Among 13 crystals of the CsCl type that contain indium, a crystal with a density of 7.111 g/cm³ is sought, with a tolerance of 0.300 g/cm³. Each candidate is calculated in turn, using PBEsol in VASP.

The mean atomic mass of each candidate is already known and listed below.

| candidate | mean atomic mass (u) |
|---|---|
| InCu | 89.18 |
| InIr | 153.52 |
| LiIn | 60.88 |
| InAu | 155.89 |
| YIn | 101.86 |
| AlIn | 70.90 |
| TaIn | 147.88 |
| BaIn | 126.08 |
| LaIn | 126.86 |
| TiIn | 81.34 |
| InPd | 110.62 |
| HfIn | 146.66 |
| ZrIn | 103.02 |

For crystals of the CsCl type that contain indium, earlier results link mean atomic mass and density. Those with a higher mean atomic mass mostly have a higher density. This relation guides the choice.

The first calculation is for InIr. It yields a density of 15.369 g/cm³. Since the result lies above the target, a crystal with a lower mean atomic mass is taken next: AlIn, at 70.90 u, which gives 5.489 g/cm³. Line through the last two results: mean atomic mass ≈ 84.46 u. Nearest candidate left is TiIn at 81.34 u. It gives 7.273 g/cm³. This value is within the tolerance. The search thus ends after three runs with this crystal.